To find, among 14 crystals that contain lutetium, the one with a volume per atom of 21.3 Å³, within 0.5 Å³, I calculated the candidates one by one using r2SCAN+rVV10 in VASP.

The table below lists the mean atomic mass of each candidate, which was already known.

```
candidate	structure	mean atomic mass (u)
Lu2MgIn	Heusler	122.3
LuMgNO	P4/mmm	57.3
LuS	rock salt	103.5
LuTl3	Cu3Au type	197.0
Lu2Pd2Sn	P4/mbm	136.3
LuN	rock salt	94.5
LuPd3	Cu3Au type	123.6
Lu2Ge2O5	P-3m1	63.9
LuSc3N4	P-43m	45.7
LaLuS2	P4/mmm	94.5
LaLuO3	P3m1	72.4
Lu2MgGa	Heusler	111.0
LuB6	Pm-3m	34.3
Lu2Pd2Pb	P4/mbm	154.0
```

Since earlier results for crystals that contain lutetium show that a higher mean atomic mass mostly comes with a larger volume per atom, I let this guide the choice.

For LuPd3, the first one I calculated, the result was 16.5 Å³. To bring the value up, the next candidate needed a higher mean atomic mass, so I took Lu2Pd2Pb (154.0 u), which gave 21.1 Å³. That matches 21.3 Å³, so this crystal is the one the search was after.